Calculations with LAK in VASP 6.6.1 are used to determine the share of Nb replaced by V at which TaNbC (P3m1) reaches a lattice parameter a of 3.1367 Å, allowing a deviation of 0.0010 Å. Calculations are available only at 0, 11.11, 16.67 and 25 %, so the answer can be given only in terms of these settings.

The first run, at 0 %, gives 3.1547 Å. The opening run used a setting at the limit of the range, and its value turned out to be too high. This left only one side of the range open, so the search moved on to 16.67 %, where the value was 3.1366 Å. The result is thus within the tolerance, which concludes the search after two runs. Interpolation between the calculated points places the setting for exactly 3.1367 Å at about 16.58 %.